This part concerns TiCu (WC type). Using WC calculations in FLEUR, I search for the biaxial strain in the (0001) plane at which its density of states near the Fermi level is 1.03 states/eV per atom, give or take 0.01 states/eV per atom. For the structures I used geometries previously relaxed with PBEsol. I can only run calculations at the following settings: -2.4, -1.6, -0.8 and 0 %.

I started at −2.4 %, which gives 0.94 states/eV per atom.

First run: extreme setting, value too low. Remaining settings lie on one side. Run at −0.8 % gives 1.03 states/eV per atom.

That is close enough to the target of 1.03 states/eV per atom, and the search ends here.